## Search over biaxial strain in the (001) plane for a target in-plane stress in Ta3Al3N8 (Pm)

The question for this part of the work was at what biaxial strain in the (001) plane the in-plane stress of Ta3Al3N8 (Pm) comes to 2.3 GPa, within 0.3 GPa. We answered it with MACE-MPA-0 calculations in MACE. The set of settings we were able to run comprises -1.5, -0.75, +0.75 and +1.5 % and nothing else.

The first run, at +0.75 %, gave 1.3 GPa. The value obtained so far was too low, and since more stretching needs more tensile stress, the search moved to +1.5 %, which gave 2.4 GPa. Since this is within the tolerance, the search was complete.